Pressure as a means of setting the lattice parameter a of SrCaSn2O6 (P4/mmm)

For SrCaSn2O6 (P4/mmm), the pressure is sought that yields a lattice parameter a of 5.63 Å, with a tolerance of 0.01 Å. Answers are obtained from PBEsol calculations carried out with VASP. Runs could be performed exclusively at 0, 4, 8 and 12 GPa, and no intermediate settings were considered.

At 0 GPa, the first result is 5.72 Å.

The value obtained so far is too high. Since pressure usually shortens the lattice parameters, the next run used 4 GPa, which gave 5.67 Å.

The straight line through the preceding two runs meets the target at roughly 7.2 GPa. At the nearest available setting, 8 GPa, the result is 5.63 Å.

This value lies within the tolerance, and the search therefore ends after three runs.